The aim here is to find at which biaxial strain in the (111) plane the phonon-limited electron mobility at 300 K normal to the strained plane of LiZnP (half-Heusler) comes to 259 cm²/(V s), within 2 cm²/(V s). I answer this with r2SCAN calculations in VASP. Mobilities combine HSE06 bands (VASP) with GGA electron–phonon couplings (Quantum ESPRESSO). Calculations can be carried out only at the following settings: -3, -2, -1 and 0 %.

I started the search at 0 %, which gave 238 cm²/(V s). My first run, at an end of the range of settings, fell short of the target. With every remaining setting on one side of it, I continued with -1 % and obtained 253 cm²/(V s). I continued in the same direction to -2 %, as the last step had not gone far enough. This yielded 260 cm²/(V s). The result agrees with the target within the tolerance, and the search was complete after three runs.